Control of band gap in MoSe2 (single layer) by biaxial strain in its plane

This study identifies, by calculation, the biaxial strain in its plane required for the band gap of MoSe2 (single layer) to equal 1.446 eV within 0.010 eV. All runs use r2SCAN as implemented in VASP 6.6.1. The settings considered here are limited to 0, +0.75, +1.5 and +2.25 %.

Starting at 0 %, we obtain 1.527 eV. The starting setting lay at the end of the available range and produced a value that was too high. Only settings on one side are thus admissible, and +0.75 %, tested next, gives 1.451 eV. This value meets the target within the tolerance, and no further calculations are required.